Searching crystals that contain silver for a set effective electron mass

Among 9 crystals that contain silver, the aim was an effective electron mass of 1.111 mₑ to within 0.040 mₑ. Each candidate was calculated in turn with WC in GPAW. Structural relaxation had been done separately, with PBE.

From earlier calculations, the candidates had the following values of band gap:

```
candidate	band gap (eV)
AlAgTe2 (I-42d)	0.9
Ag2Si2O5 (P2)	1.1
LiAgI2O6 (P3)	2.0
Ag10P2S8ICl3 (Cm)	1.1
ZnAg2SiSe4 (P1)	0.4
LiTaNbAgO6 (C2)	2.3
Li2AlAgN2 (Pmn2_1)	0.3
AlGaAg2Te4 (I-4)	0.5
Ag10P2S8I3Cl (Cm)	1.1
```

We relied on a trend seen earlier for crystals that contain silver, where those with a larger band gap mostly also had a larger effective electron mass.

1. The search began with Li2AlAgN2, at 0.305 mₑ.
2. To bring the value up, we picked LiAgI2O6, with a larger band gap of 2.0 eV, and obtained 1.125 mₑ.

With this result the crystal was identified, and the search was complete.